Which thickness of a film with (10-11) faces gives NbB2 (P6/mmm) the desired mean nearest-neighbour distance

We ask at which thickness of a film with (10-11) faces the mean nearest-neighbour distance of NbB2 (P6/mmm) reaches 1.9917 Å, within 0.0030 Å. PET-OMat-S calculations in UPET 0.3.1 answer this. Calculations are available only at 4.2, 8.3, 12.5 and 16.6 Å.

Run one uses 8.3 Å and gives 1.9651 Å.
This is too low. One run does not show which way to go. A second run at 16.6 Å gives 1.9899 Å.
This value is close enough to 1.9917 Å. The search is complete after two runs.